### Exercise: choosing from films with (11-20) faces by ionisation energy

We searched among 13 films with (11-20) faces for one with an ionisation energy of 5.55 eV, within 0.07 eV, calculating the ionisation energy of one candidate at a time with PBE+D3(BJ) in Quantum ESPRESSO. The structures used here had first been relaxed with a different method, PBE.

The band gap of each candidate was already known from earlier calculations and is listed below.

```
candidate            crystal structure                    film  band gap (eV)
Zn2TeSe(11-20)                    P3m1                   8.4 Å           1.85
MgZnO2(11-20)                     P3m1                   6.6 Å           2.23
GaInAsP(11-20)                     R3m                  12.4 Å           0.94
CsKO(11-20)                          –   8 Å, K at the surface           0.44
CdTe(11-20)                   wurtzite                   4.7 Å           2.20
Na3BrCl2(11-20)                  P-6m2                   4.0 Å           4.78
Al3As2P(11-20)                    P3m1                   8.0 Å           1.22
AlGaPN(11-20)                     P3m1                   7.0 Å           1.46
Al2Ga2BiSbP2(11-20)                  –  8 Å, Bi at the surface           1.07
In2AsP(11-20)                      R3m                   8.6 Å           0.98
BaHgO2(11-20)                     R-3m                   8.4 Å           2.17
Ga2SbAs(11-20)                     R3m                   8.5 Å           0.76
Si3PbC4(11-20)                    P3m1                   8.1 Å           0.26
```

For films with (11-20) faces, earlier results indicated that a larger band gap mostly went with a higher ionisation energy. We used this to choose among the candidates.

Starting with Al2Ga2BiSbP2(11-20), we found an ionisation energy of 4.76 eV. Since the value was below the target, the search moved to a larger band gap with Zn2TeSe(11-20), at 1.85 eV, which gave 5.53 eV. This crystal met the target within the tolerance, and the search ended after two runs.